Target substitution energy among gold-doped crystals

This search goes through 11 gold-doped crystals to find a substitution energy of 0.98 eV within 0.10 eV. The calculations use SevenNet-l3i5 in SevenNet 0.13.0, one candidate at a time. Previous calculations give the distance to the site's neighbours of all candidates. They are shown in the following table.

| candidate | crystal structure | defect | mean distance to neighbours (Å) |
|---|---|---|---|
| Ni3Pt | Cu3Au type | Au-doped, cell of 32 atoms | 2.61 |
| Li2InNi | F-43m | Au-doped, cell of 32 atoms | 2.71 |
| Ni2PdPtSi4 | Pm | Au-doped, cell of 32 atoms | 2.68 |
| ZnAg2SiO4 | Pc | Au-doped, cell of 32 atoms | 2.32 |
| PdPtSi2 | Pmn2_1 | Au-doped, cell of 32 atoms | 2.76 |
| AlCuPt2 | P4/mmm | Au-doped, cell of 32 atoms | 2.77 |
| ThOs2Si2 | I4/mmm | Au-doped, cell of 25 atoms | 2.56 |
| AlNi | R-3m | Au-doped, +1.6% biaxial strain in the (0001) plane, cell of 32 atoms | 2.72 |
| CoNi3Si8 | Cmmm | Au-doped, cell of 24 atoms | 2.58 |
| Li | R-3m | Au-doped, cell of 48 atoms | 2.90 |
| ZnCd3Te4 | P-43m | Au-doped, cell of 32 atoms | 2.80 |

The choice of candidates is guided by earlier results for gold-doped crystals. In these, the substitution energy is mostly lower when the distance to the site's neighbours is larger.

1. The first candidate is Au-doped PdPtSi2, with a substitution energy of 1.46 eV.
2. The value lies above the target. The next choice is Au-doped ZnCd3Te4, with a larger distance to the site's neighbours of 2.80 Å. It gives 1.03 eV.

The crystal therefore meets the target. No further candidates were examined.